Among 10 tantalum-doped crystals, we want one with a substitution energy of 0.54 eV, give or take 0.05 eV. The calculations use PET-OMAD-S in UPET and treat one candidate per run.

Earlier calculations have already provided the distance to the site's neighbours of these candidates. They are listed here.

| candidate | crystal structure | defect | mean distance to neighbours (Å) |
|---|---|---|---|
| HfWO4 | Cmmm | Ta-doped, cell of 24 atoms | 2.022 |
| CaRh2 | cubic Laves | Ta-doped, cell of 24 atoms | 3.038 |
| Ti3WC4 | R-3m | Ta-doped, cell of 32 atoms | 2.171 |
| Zr5Ge3 | P6_3/mcm | Ta-doped, cell of 32 atoms | 3.189 |
| NbSF2 | P4/mmm | Ta-doped, cell of 32 atoms | 2.005 |
| NbSi2 | P6_422 | Ta-doped, cell of 27 atoms | 2.696 |
| HfTi3Be4Si4 | P2/m | Ta-doped, cell of 24 atoms | 2.670 |
| WSi2 | I4/mmm | Ta-doped, cell of 27 atoms | 2.628 |
| ZrCuSiAs | P4/nmm | Ta-doped, cell of 32 atoms | 2.705 |
| TiNbN2 | Pmm2 | Ta-doped, cell of 32 atoms | 2.175 |

To choose the next candidate, the workflow relies on earlier results for tantalum-doped crystals: in these, a larger distance to the site's neighbours mostly comes with a higher substitution energy.

First up is Ta-doped Zr5Ge3, with a result of 1.10 eV.

Since the value is too high, we pick Ta-doped CaRh2, whose distance to the site's neighbours is smaller at 3.038 Å. The calculation gives 0.52 eV.

That settles it after two runs: this crystal is the one we were looking for.